We want the pressure that brings the mean nearest-neighbour distance of LaInN2 (P4/mmm) to 2.4369 Å, with a tolerance of 0.0020 Å. To find it, we run calculations with r2SCAN+rVV10 in VASP 6.6.1 at several settings. The available settings are limited to 0, 3, 6 and 12 GPa.

Our first try is at 6 GPa, and it comes out at 2.4604 Å.

With the result too high, we use a piece of physics: pressure usually brings the atoms closer together. That puts the next setting at 12 GPa, and the calculation gives 2.4358 Å.

The result falls within the tolerance, so the search is finished after two runs.

To hit 2.4369 Å exactly, interpolation between the runs suggests a setting of about 11.73 GPa.